# How the pressure controls the maximum zone-centre phonon frequency without LO shift of Mg2Sn (antifluorite)

Here the task is to find which pressure gives Mg2Sn (antifluorite) a maximum zone-centre phonon frequency without LO shift of 215.77 cm⁻¹, within 1.00 cm⁻¹, and PBE calculations in VASP 6.6.1 do the work. What we have to work with is a fixed set of settings, namely 0, 1, 2 and 3 GPa.

The first run is at 0 GPa, and it comes out at 207.81 cm⁻¹. An extreme setting was tried first, and its value is too low. The search therefore moves to the remaining side, starting with 1 GPa, which yields 215.42 cm⁻¹. That is close enough, and with two runs made the search is finished.